Tuning the strain normal to the plane of HfTiW2Mo2 (Imm2) through the biaxial strain in the (001) plane

Which biaxial strain in the (001) plane puts the strain normal to the plane of HfTiW2Mo2 (Imm2) at −2.6 %, allowing 0.3 % either way? Runs with SevenNet-l3i5 in SevenNet provide the answer. Runs were possible at a fixed set of values, namely -2, -1, +1 and +2 %.

The first run, at −2 %, gives 2.9 %.
So far the value is too high. Physics tells us that a crystal that is stretched in a plane usually gets thinner across it. That points the search toward −1 %. The run there gives 1.4 %.
The last two runs define a straight line. It hits the target at roughly +1.7 %. At +2 %, the nearest setting, the value is −2.8 %.
This result is close enough to the target of −2.6 %. The search is over after three runs.